Which of the crystals that contain sulfur has the wanted volume per atom

The task is to find, among 12 crystals that contain sulfur, a crystal with a volume per atom of 25.4 Å³, within 0.8 Å³. We calculate the volume per atom for one candidate after another, with PBEsol in Quantum ESPRESSO.

The following table shows the mean atomic mass for all candidates, taken as known.

| candidate | structure | mean atomic mass (u) |
|---|---|---|
| Ag3AsS3 | R3c | 70.7 |
| BaCa2S3 | P-3m1 | 52.3 |
| Zn3Pb3Te5S | P3m1 | 124.0 |
| Ba3Se2S | Immm | 100.3 |
| ZrHfS4 | P2_1/c | 66.3 |
| Zn3BeSeS3 | R3m | 47.5 |
| SrS | rock salt | 59.8 |
| ZnCd3Se2S2 | P3m1 | 78.1 |
| Mn3RuS8 | R-3 | 43.5 |
| Ca2Zn2SO3 | Pmm2 | 36.4 |
| Ca2Zn2S3O | Pmm2 | 40.4 |
| Zn2Cd4Se3S3 | Pm | 76.1 |

In earlier results for crystals that contain sulfur, crystals whose mean atomic mass is higher mostly have a volume per atom that is larger. This gives us a reasonable order in which to try the candidates.

For Zn2Cd4Se3S3, the first crystal we calculate, the volume per atom is 24.5 Å³. Since the value is too low, the next candidate should have a higher mean atomic mass. We take ZnCd3Se2S2, with 78.1 u, which gives 25.0 Å³. Since this falls within the tolerance, this crystal is the answer, found after two runs.